## Pressure required for a target minimum optical phonon frequency in Be (hcp)

The aim is to find the pressure at which the minimum optical phonon frequency of Be (hcp) reaches 475.66 cm⁻¹, within 1.00 cm⁻¹. This is determined from PBEsol calculations in VASP. Only the following settings can be computed: 0, 2.5, 5 and 10 GPa.

A first run at 0 GPa yields 467.92 cm⁻¹. Starting from an extreme setting gave a value that is too low. That leaves settings on one side only, and the next run, with 5 GPa, gives 482.82 cm⁻¹.

A linear estimate based on the last two runs gives roughly 2.6 GPa. The next run uses 2.5 GPa, nearest to that, and yields 475.57 cm⁻¹. The result lies close enough to the target of 475.66 cm⁻¹, so no further run is needed.